Screening crystals of space group P3m1 that contain nitrogen by band gap

Which of 12 crystals of space group P3m1 that contain nitrogen reaches a band gap of 1.3 eV, within 0.1 eV? We answer this with G0W0@PBEsol in VASP 6.6.1, calculating one candidate at a time. The crystal structures come from an earlier relaxation with PBEsol.

The mean atomic mass is available in advance for every candidate and appears in the table below.

```
candidate  mean atomic mass (u)
ScGaN2                     35.7
Ga2InN3                    49.4
AlBPN                      20.7
Al2BN3                     17.8
ScBN2                      20.9
ScAlN2                     25.0
YScIn2N4                   52.4
YGaN2                      46.7
Al2GaN3                    27.6
Sc2AlGaN4                  30.3
In2BN3                     47.1
Sc2InN3                    41.1
```

Among crystals of space group P3m1 that contain nitrogen, a higher mean atomic mass mostly goes with a smaller band gap, according to earlier results. The search uses this to pick candidates. First, we calculate AlBPN and obtain 2.1 eV. Since the value is too high, we move to a higher mean atomic mass and calculate Al2GaN3 (27.6 u), which yields 4.4 eV. The result for Al2GaN3 moves away from the target, against the rule of thumb, so the mean atomic mass is not all that counts. To bring the value down, the next candidate is YScIn2N4, with a higher mean atomic mass of 52.4 u. It gives 1.3 eV. This crystal reaches the target of 1.3 eV within the tolerance, and the search stops.